This section describes a search over 11 point defects in crystals that contain gallium. The target is a substitution energy of 2.22 eV, with a tolerance of 0.10 eV, and each substitution energy is computed with r2SCAN in VASP, one candidate at a time.

For each candidate, the change in volume per atom from earlier calculations is listed here.

| candidate | crystal structure | defect | change in volume (%) |
|---|---|---|---|
| AlGa2InO6 | R3 | Pb-doped, cell of 40 atoms | 3.7 |
| ZnGa2S4 | I-4 | Cd-doped, cell of 35 atoms | 1.8 |
| Ga3SbAs2 | P3m1 | Sn-doped, cell of 24 atoms | -0.5 |
| AlGaSbAs | Pmm2 | Sn-doped, cell of 32 atoms | 2.0 |
| GaIn5N6 | P31m | Zn-doped, cell of 36 atoms | -1.2 |
| AlGa3Sb4 | P3m1 | Se-doped, cell of 32 atoms | -0.3 |
| GaW3 | Pm-3n | Zn-doped, cell of 32 atoms | -0.1 |
| AlGaAg2Te4 | I-4 | Zn-doped, cell of 32 atoms | -0.4 |
| Ga2InN3 | P6_3mc | Sn-doped, cell of 36 atoms | 2.4 |
| AlGa3In4N8 | P3m1 | Sn-doped, cell of 48 atoms | 0.3 |
| Sc2GaInO6 | R3 | Pb-doped, cell of 40 atoms | 3.3 |

Earlier results suggest a useful rule for point defects in crystals that contain gallium: those with a larger change in volume per atom mostly have a higher substitution energy. The search followed this rule. First we calculate Se-doped AlGa3Sb4 and obtain 0.10 eV. Too low, so we move to a larger change in volume per atom. The candidate Cd-doped ZnGa2S4 has 1.8 % and gives 0.42 eV. The last result falls short, so we go to Pb-doped Sc2GaInO6, where the change in volume per atom is larger (3.3 %). The calculation gives 3.58 eV. A straight-line estimate through the latest two results gives a change in volume per atom of about 2.7 %. Of the candidates not yet calculated, Sn-doped Ga2InN3 lies nearest, at 2.4 %, and yields 2.20 eV. That matches the target of 2.22 eV, and the search stops after four runs.